Selecting one of the crystals that contain germanium by transverse speed of sound

Among 10 crystals that contain germanium, one is sought whose transverse speed of sound equals 5.367 km/s to within 0.100 km/s. Calculations with PET-MAD-S 1.6+D3(BJ) in UPET are made for a single candidate at a time.

Earlier calculations give the following values of mean nearest-neighbour distance for the candidates.

| candidate | mean nearest-neighbour distance (Å) |
|---|---|
| Si3Ge3N8 (R3) | 1.76 |
| GeC (P3m1) | 1.97 |
| Ru2SiGe (P2_1) | 2.40 |
| Zn3Si2GeN6 (P31m) | 1.79 |
| HfSi4GeN8 (F-43m) | 1.88 |
| Ti2PdPtSiGe (Pmm2) | 2.53 |
| Ti2Pt2SiGe (P-4m2) | 2.54 |
| Ge2SnN4 (P2_1/m) | 1.86 |
| SiGe5N8 (R-3m) | 1.89 |
| MgGeN2 (P3m1) | 1.87 |

The choice is guided by earlier results for crystals that contain germanium, in which a larger mean nearest-neighbour distance usually accompanies a lower transverse speed of sound.

The search starts with Zn3Si2GeN6, which gives 4.353 km/s. This is too low, so a crystal with a smaller mean nearest-neighbour distance comes next: Si3Ge3N8, whose mean nearest-neighbour distance is 1.76 Å. It gives 5.283 km/s. This is the crystal that was sought, and the search ends here.